We search 9 crystals that contain phosphorus for a density of 2.64 g/cm³, within 0.20 g/cm³, calculating one candidate after another with PBE in VASP. Listed below is the known mean atomic mass for each of the candidates.

```
candidate    structure  mean atomic mass (u)
LaCrPO          P4/nmm                  59.5
KSbP2O8            R-3                  29.2
ZrHfPdP         P2_1/m                 101.8
Ga6Sb2P3N         P3m1                  64.1
AlGa2In3P6        P31m                  58.1
KSi3P3            Pnma                  30.9
Al2Ga4As3P3       P3m1                  54.2
TaNb3As6P2          Cm                  80.9
SnPbBiP            R3m                 141.5
```

In earlier results for crystals that contain phosphorus, the density was mostly higher where the mean atomic mass was higher. This tells us which candidate to try next.

1. For ZrHfPdP, the first candidate, the density is 9.36 g/cm³.
2. Too high. We move to a lower mean atomic mass and take KSi3P3, with 30.9 u, which gives 2.14 g/cm³.
3. That is too low, so the next pick has a higher mean atomic mass: Al2Ga4As3P3, at 54.2 u. It gives 4.05 g/cm³.

After three runs, the picture is this: the rule points to a mean atomic mass somewhere from 30.9 u to 54.2 u, and we have no untried candidate inside that range. The nearest result came from KSi3P3, with 2.14 g/cm³.